Sought: a crystal among 13 crystals of space group C2/m whose volume per atom is 10.531 Å³, within 1.000 Å³. The volume per atom is obtained with PBE+D3(BJ) in the unnamed code, for one candidate at a time.

Below, the mean atomic mass, already known for every candidate, is listed.

```
candidate	mean atomic mass (u)
Pt3Te4Se2	139.3
ZrTeSe	99.3
Si3GeO8	23.7
ReMoS4	68.4
Ga3SeS2	58.7
Bi7Br3	170.3
Hf3GeO8	61.3
La2GeI2	120.8
V2O5	26.0
MgZnH4O4	15.8
TaWSe4	113.4
MnCo5O12	30.1
Cd2Ge2P3Cl3	56.9
```

For crystals of space group C2/m, earlier results indicate that the mean atomic mass and the volume per atom mostly rise together. Candidates were therefore chosen on this basis.

The search begins with Hf3GeO8, which gives 11.894 Å³. A crystal with a lower mean atomic mass is required, as the last value is too high. Cd2Ge2P3Cl3, whose mean atomic mass is 56.9 u, yields 20.871 Å³. The result for Cd2Ge2P3Cl3 does not follow the rule of thumb and lies further from the target. Other factors besides the mean atomic mass evidently play a part. The search continues. With the result too high, Si3GeO8 is taken next, as its mean atomic mass of 23.7 u is lower. It gives 8.299 Å³. A straight line through the last two results puts the target at a mean atomic mass of about 29.6 u. Of the remaining candidates, MnCo5O12 comes closest (30.1 u), and it gives 10.185 Å³. The target 10.531 Å³ is thereby met, so this crystal was taken as the one looked for.